At which biaxial strain in the (0001) plane does the volume per atom of LaLuBiAs (R3m) reach 28.745 Å³, to within 0.020 Å³? We answer this with PET-OMAD-S calculations in UPET. Only the settings -1.5, 0, +1.5 and +3 % are available for runs.

At 0 %, the first result is 28.982 Å³.

The value so far is too high. Since stretching a crystal usually gives it more volume, the next run uses -1.5 %, which gives 28.756 Å³. That is within the tolerance, which ends the search after two runs.